Screening crystals that contain arsenic for a target minimum direct gap

Which of 14 crystals that contain arsenic has a minimum direct gap of 1.4 eV, within 0.2 eV? To answer this, the minimum direct gap of one candidate after another is calculated with HSE06@PBE in GPAW 26.7.0. The geometries of the crystals come from an earlier relaxation with r2SCAN. The following table lists the candidates together with their known mean atomic mass.

| candidate | mean atomic mass (u) |
|---|---|
| Sr3As2O8 (R-3m) | 41.6 |
| AlGa2AsP2 (P3m1) | 50.5 |
| ZnSiAs2 (I-42d) | 60.8 |
| Ca2AsF (P-3m1) | 43.5 |
| CsHgAs3O6 (R3) | 59.5 |
| Al4SbAs3 (Cm) | 56.8 |
| Al3GaSb2As2 (Pm) | 68.0 |
| Al2GaAs3 (Imm2) | 58.1 |
| InBAsP (Pmn2_1) | 57.9 |
| Mg2As2O7 (C2/m) | 28.2 |
| Al4GaInAs6 (C222) | 61.8 |
| Al3SbAs2 (Cm) | 58.8 |
| KAs4BrO6 (P6/mmm) | 42.9 |
| AlGa2As3 (Imm2) | 65.2 |

In earlier results for crystals that contain arsenic, candidates with a higher mean atomic mass have mostly had a smaller minimum direct gap. This is used here to narrow the choice. The first calculation, for InBAsP, yields a minimum direct gap of 0.9 eV. The result lies below the target, so the next choice is AlGa2AsP2, with a lower mean atomic mass of 50.5 u. This gives 2.2 eV. A straight line through the last two results puts the target at a mean atomic mass of about 55.1 u. Of the candidates left, Al4SbAs3 (56.8 u) comes nearest, and it gave 1.8 eV. The search for a crystal with a target of 1.4 eV stops here without a result. Judging from the computed values and the guiding rule, such a crystal would need a mean atomic mass between 56.8 u and 57.9 u, and no candidate left to try lies in that interval. The nearest value came from Al4SbAs3, which reached 1.8 eV.